The transverse strain of Nb2O5 (C2/c) as a function of strain along [010] under uniaxial stress, with a search for a target value

Using PBEsol in the unnamed code, I searched for the strain along [010] under uniaxial stress that gives Nb2O5 (C2/c) a transverse strain of -0.184 %, within 0.040 %. Runs were possible only at -1.6, -0.8, +0.8 and +1.6 %, so the answer is limited to these settings.

My first run is at +1.6 % and yields -0.419 %. The last result was too low. Since a crystal that is stretched in one direction usually shrinks across it, the target lies toward +0.8 %, and that run gave -0.207 %. That is close enough to the target of -0.184 %, and the search ends here.